The question for BP (zinc blende) is at which biaxial strain in the plane normal to [111] its volume per atom reaches 11.87 Å³, within 0.03 Å³. We answer it with PBEsol calculations in the unnamed code. The available settings are -1.25, -0.83, 0 and +1.67 %, and any answer must come from this list.

Our first calculation was done at 0 %. It gives 11.54 Å³. Our current value was too low. Physics helps here: stretching a crystal usually gives it more volume. That fixes the side of the next setting, +1.67 %, and the run there gave 11.89 Å³. That result falls inside the tolerance, and the search ends after two runs. Between the runs, an interpolation suggests that 11.87 Å³ would be hit at about +1.575 %.